Search over the share of Br replaced by I for LiBr (rock salt), target lattice parameter a 5.910 Å, tolerance 0.020 Å. Method PBE, program SIESTA 5.4.2. The calculations can be done at 0, 25, 50, 75 and 100 % and at no other settings.

Initial setting 100 %. Result: 6.001 Å. The starting setting was the end of the available range, and its value was too high. The search can move in one direction only. Next: 50 %, giving 5.784 Å. The last two runs, joined by a straight line, put the target near 79 %. At 75 %, the nearest setting, the result is 5.901 Å. The target was 5.910 Å, and this result is within tolerance. Done.

Below is a list of each run from first to last.

```json
[
  {"share replaced (%)": 100, "a (Å)": 6.001},
  {"share replaced (%)": 50, "a (Å)": 5.784},
  {"share replaced (%)": 75, "a (Å)": 5.901}
]
```